The aim is to find, among 10 crystals of the CsCl type, a crystal whose elastic constant C12 is 250.11 GPa, to within 4.00 GPa. Candidates are calculated one after the other using LDA in VASP 6.6.1.

From earlier calculations, the candidates have the following values of volume per atom.

| candidate | volume per atom (Å³) |
|---|---|
| ZnAu | 14.9 |
| ZnAg | 14.6 |
| AlCu | 12.6 |
| YTl | 25.2 |
| CaPd | 20.0 |
| AlFe | 11.2 |
| YAg | 22.2 |
| ZnCu | 11.9 |
| MnFe | 10.3 |
| CdAg | 17.5 |

Among crystals of the CsCl type, a larger volume per atom has mostly gone with a lower elastic constant C12 in earlier results. That is a useful guide for picking the next candidate.

1. The search starts with ZnAg, which gives 128.41 GPa.
2. Too low. Moving to a smaller volume per atom, the next choice is MnFe (10.3 Å³), which yields 252.48 GPa.

That is close enough to 250.11 GPa, which makes this the crystal the search was after.